## Crystals that contain aluminium screened by density

This search looked among 9 crystals that contain aluminium for one with a density of 3.78 g/cm³, within 0.10 g/cm³. Candidates were calculated one after another using PBE in VASP.

The mean atomic mass was available for all candidates before the search and is shown in the following table.

| candidate | mean atomic mass (u) |
|---|---|
| Al6W (Fmm2) | 49.4 |
| SrAlH3 (cubic perovskite) | 23.5 |
| TaAl3O (Pm-3m) | 55.6 |
| Na2Al2O (I4/mmm) | 23.2 |
| Al2As5 (P4mm) | 61.2 |
| AlB3P4 (Amm2) | 22.9 |
| Al3BAs4 (P-4m2) | 48.9 |
| CaAl4O (P1) | 27.3 |
| AlN (P4/nmm) | 20.5 |

The choice of the next candidate was guided by earlier results for crystals that contain aluminium: in these, a higher mean atomic mass was mostly found together with a higher density.

1. The search started from Al6W, which gave 4.58 g/cm³.
2. The result was above the target, and the next candidate was chosen with a lower mean atomic mass. This was Al3BAs4 (48.9 u), which gave 3.85 g/cm³.

The search ended here, since this crystal was the one being looked for.